Searching films that contain sulfur for a target electron affinity

Using LDA in CP2K, we work through 12 films that contain sulfur, one at a time, in search of an electron affinity of 3.816 eV within 0.020 eV. The calculations start from crystal structures relaxed with PBE. The following table shows the band gap of each candidate, taken from earlier calculations.

| candidate | crystal structure | film | band gap (eV) |
|---|---|---|---|
| Sc4Se2SO3(100) | C2 | 4.4 Å | 1.58 |
| Na2S(010) | Pnma | 10.8 Å | 1.56 |
| ZnCd2SeS2(11-20) | P3m1 | 4.1 Å | 2.16 |
| TiSnS4(110) | Imma | 10.2 Å | 0.73 |
| InAgS2(11-20) | R-3m | 3.8 Å | 2.61 |
| GaCuSeS(010) | Cc | 7.8 Å | 1.10 |
| Cd3TeSeS(010) | Cm | 6.6 Å | 1.46 |
| MgZnSeS(11-20) | P3m1 | 8.1 Å | 2.40 |
| Al2CS(11-20) | R3m | 6.9 Å | 1.03 |
| Ge5Te3SeS(010) | Cm | 4.1 Å | 0.92 |
| Zn4TeSeS2(010) | Cm | 6.1 Å | 1.98 |
| Ge5Te4S(010) | Cm | 8.3 Å | 0.85 |

For films that contain sulfur, earlier results link a larger band gap to a mostly smaller electron affinity, and the search relies on this link.

1. We begin with Ge5Te4S(010), which gives 4.197 eV.
2. The value exceeds the target, so we move to GaCuSeS(010), whose band gap of 1.10 eV is larger. It gives 4.299 eV.
3. With GaCuSeS(010), the search moves away from the target instead of toward it, so the band gap is not the only factor. Since the result is too high, the next candidate has a larger band gap. We choose Sc4Se2SO3(100) (1.58 eV) and obtain 3.974 eV.
4. The last two results, joined by a straight line, point to a band gap of about 1.81 eV. Among the candidates left, Zn4TeSeS2(010) with 1.98 eV is nearest, and its result is 3.817 eV.

The value lies within the tolerance, so this is the crystal in question and no further candidates need checking.